At what pressure does the lattice parameter c of GaB5P3N3 (P3m1) come to 17.203 Å, give or take 0.010 Å? This search answers the question with LDA calculations run in CP2K. Runs are available at 0, 1.5, 3 and 4.5 GPa and at no other settings.

The search opens with a run at 0 GPa, which gives 17.301 Å. The value obtained so far is too high. Since pressure usually shortens the lattice parameters, the next run uses 3 GPa, which gives 17.109 Å. Drawing a straight line through the last two points puts the target near 1.5 GPa. We run the closest available setting, 1.5 GPa, and obtain 17.198 Å. So 1.5 GPa is the setting we were looking for. It gives 17.198 Å, close enough to 17.203 Å.